### Identifying one of the films with (100) faces with a specified work function

This entry records a search among 10 films with (100) faces for one with a work function of 4.724 eV, to within 0.060 eV. Candidates are calculated one after another using PBE in GPAW. The candidates and their mean nearest-neighbour distance, as obtained in earlier calculations, are as follows.

| candidate | crystal structure | film | mean nearest-neighbour distance (Å) |
|---|---|---|---|
| BaZn2Ga2(100) | P4/nmm | 6.8 Å | 2.78 |
| HfWO4(100) | I-4m2 | 6.0 Å | 1.91 |
| Co3Ni2Si10(100) | C2/m | 11.0 Å | 2.30 |
| PdPtGe2(100) | Pmn2_1 | 7.4 Å | 2.49 |
| ZrMoTe8(100) | P422 | 13.1 Å | 2.86 |
| NbW2Mo2(100) | – | 13 Å, Nb at the surface | 2.70 |
| SrSc2HfGe2(100) | I4mm | 6.3 Å | 2.88 |
| CuS2(100) | Pnnm | 9.4 Å | 2.15 |
| CaBe2Ge2(100) | P4/nmm | 4.0 Å | 2.41 |
| ScBN2(100) | C2/m | 10.1 Å | 1.65 |

Previous results for films with (100) faces point to an opposing tendency, namely that a larger mean nearest-neighbour distance mostly accompanies a smaller work function. This informs the choice.

1. For CaBe2Ge2(100), the first candidate, the calculation gave 3.793 eV.
2. Too low. Following the rule of thumb, ScBN2(100) was chosen next for its smaller mean nearest-neighbour distance of 1.65 Å, and it gave 4.719 eV.

This identifies the crystal in question, and no further candidates were examined.